PBEsol calculations in VASP, one candidate at a time, seek a surface energy of 3.83 J/m² (within 0.04 J/m²) among 9 films that contain iron.

For each candidate, the mean nearest-neighbour distance from earlier calculations is as follows.

```
candidate        crystal structure    film  mean nearest-neighbour distance (Å)
FeCo2Ni3(100)                 C2/m   6.0 Å                                 2.42
FeNi2(110)                    Pmmm   6.0 Å                                 2.43
Fe2PdPt(110)                  Pmmm   4.3 Å                                 2.50
MnAl2FeSn2(001)              P-4m2   6.0 Å                                 2.58
FeCoNi2(110)                  P4mm   6.9 Å                                 2.39
Fe4B3(001)                    C2/c   3.7 Å                                 1.90
AlFe2Co(110)                P4/mmm   5.8 Å                                 2.39
FeRu(001)                    Fd-3m   3.7 Å                                 2.42
Fe3Ni2Pt(100)                 C2/m  15.3 Å                                 2.46
```

Earlier results for films that contain iron show that a larger mean nearest-neighbour distance mostly goes with a lower surface energy. This guides the choice among the candidates. The first candidate is MnAl2FeSn2(001), with a surface energy of 1.02 J/m². Since the value is too low, the search moves to a smaller mean nearest-neighbour distance: Fe4B3(001) (1.90 Å), giving 3.81 J/m². This crystal meets the target 3.83 J/m² within the tolerance and ends the search after two runs.